The aim here is to find the thickness of a film with (0001) faces at which the minimum direct gap of MgSiO3 (R-3) reaches 4.44 eV, within 0.02 eV. The calculations use TPSS in VASP 6.6.1. All structures used here had first been relaxed with PBE. Calculations were possible only at 4.6, 9.1, 13.7 and 18.3 Å.

Starting with 9.1 Å, we get 4.38 eV.

The result falls short of the target, and one run gives no direction, so the next run is at 4.6 Å. It gives 3.59 eV.

The last step went the wrong way, so we go to the other side, to 13.7 Å. It gives 4.40 eV.

The last step went the right way but not far enough, so we go further, to 18.3 Å. It gives 4.44 eV.

The result is within the tolerance, so the search is complete after four runs in total.